The share of Y replaced by Sc at which the lattice parameter a of Y3AlGaIn3N8 (Cm) equals 20.501 Å, to within 0.030 Å, is found by calculations in VASP with LDA. Runs can be carried out at 0, 33.3, 66.7 and 100 % and at no other setting.

First run: 33.3 %, result 20.842 Å.

The value is too high, and the direction is not yet known. A second run at 100 % gives 20.501 Å.

The result lies within the tolerance, and the search stops here, after two runs.